The search covers 15 crystals that contain palladium and looks for a Fermi velocity of 3.70 ×10⁵ m/s within 0.30 ×10⁵ m/s. Each candidate is calculated in turn with PBEsol in Quantum ESPRESSO 7.5.

From earlier calculations, the candidates have the following values of mean nearest-neighbour distance:

```
candidate           mean nearest-neighbour distance (Å)
Li2AlPd (F-43m)                                    2.61
LiPd2Sn (Heusler)                                  2.71
YInPd2 (Heusler)                                   2.90
TiPd (P4/nmm)                                      2.59
MnPd3 (Cu3Au type)                                 2.73
Ti2AuPd (Pmm2)                                     2.76
Au3Pd (I4/mmm)                                     2.83
PdPt3 (R-3m)                                       2.75
Mg2ZnPd (P4/mmm)                                   2.76
Ni3Pd (Cmmm)                                       2.53
FeNiPdRh (Pmmm)                                    2.58
CoPdSiGe (P4mm)                                    2.37
InFeAgPd (F-43m)                                   2.74
ScAlPd2 (Heusler)                                  2.73
ZnNiPd2 (P4/mmm)                                   2.57
```

Earlier results for crystals that contain palladium indicate that those with a larger mean nearest-neighbour distance mostly have a higher Fermi velocity, and the search uses this.

ZnNiPd2 comes first and gives 2.79 ×10⁵ m/s.

Since the value is too low, the next candidate is Li2AlPd, whose mean nearest-neighbour distance is larger (2.61 Å). Result: 8.57 ×10⁵ m/s.

From a straight line through the last two runs, the target lies near a mean nearest-neighbour distance of 2.58 Å. FeNiPdRh (2.58 Å) is nearest among the rest and gives 3.63 ×10⁵ m/s.

The search stops here, since this crystal matches 3.70 ×10⁵ m/s.